This search looks for the share of In replaced by Al that brings the volume per atom of GaIn2Sb3 (Cc) to 31.11 Å³. A deviation of up to 0.20 Å³ is accepted. All runs use PBE in VASP. Runs were possible only at the settings 0, 25, 50, 75 and 100 %.

A first calculation at 100 % returns 30.15 Å³.

Since the first setting lies at one end of the range, a result that is too low leaves only one side open. The search moves to 75 %. This run gives 31.08 Å³. The result is within the tolerance. No further runs are needed.